## Finding the biaxial strain in the (010) plane at which MnFe2 (Fmmm) reaches a set density

Using PBE in VASP 6.6.1, runs at several settings of biaxial strain in the (010) plane are made until the density of MnFe2 (Fmmm) lies within 0.02 g/cm³ of 8.16 g/cm³. Only the following settings are available: -1.6, -0.8, 0, +0.8 and +1.6 %.

To begin, +1.6 % is tried, giving 8.09 g/cm³.

Next step: +0.8 %, chosen because the value is too low and stretching a crystal usually lowers its density. This run gives 8.16 g/cm³.

This is within the tolerance, so the search ends here.